Which of 17 films that contain oxygen has an electron affinity of 3.581 eV, within 0.100 eV, is settled here by calculating the candidates one after another with HSE06@PBE in GPAW. Relaxed structures were taken from a prior step with PBEsol.

Listed in the following table is the band gap of each candidate, as obtained in earlier calculations.

```
candidate       crystal structure                   film  band gap (eV)
RbTlO(100)                 P4/nmm                 12.7 Å            0.9
ZnCdO2(100)                Pmn2_1                  5.1 Å            2.5
LaNbSi2O8(100)              I-4m2                  3.4 Å            3.5
SiGeN2O(001)                 P2_1                  4.8 Å            3.9
MoPbO4(001)                I4_1/a                 12.0 Å            3.8
HfO2(001)                I4_1/amd                  5.2 Å            5.4
K2HgO2(110)                I4/mmm                  8.3 Å            3.8
Si2SO3(0001)                    –  7 Å, S at the surface            4.2
TaAlO4(010)                  Pbcn                 16.9 Å            5.2
GeTe2O6(010)               P2_1/c                  6.9 Å            3.7
ZnO(110)              zinc blende                  8.1 Å            2.9
NaNbO3(11-20)                 R3c                 11.0 Å            4.4
BeO(10-10)               wurtzite                  7.0 Å            7.3
Bi2SeO2(101)               I4/mmm                  3.7 Å            2.4
MgZr2O5(001)                 Cmcm                 15.6 Å            5.3
ZrO2(010)                  P2_1/c                  5.2 Å            3.6
Na2LiN3O6(010)               Imm2                  5.1 Å            4.4
```

Within films that contain oxygen, earlier results show that the electron affinity is mostly smaller where the band gap is larger. This tendency guides the selection.

The first candidate is NaNbO3(11-20), with an electron affinity of 3.251 eV. With the value too low, SiGeN2O(001) follows, having a smaller band gap of 3.9 eV. It gives 3.544 eV. This crystal is therefore the one that was sought.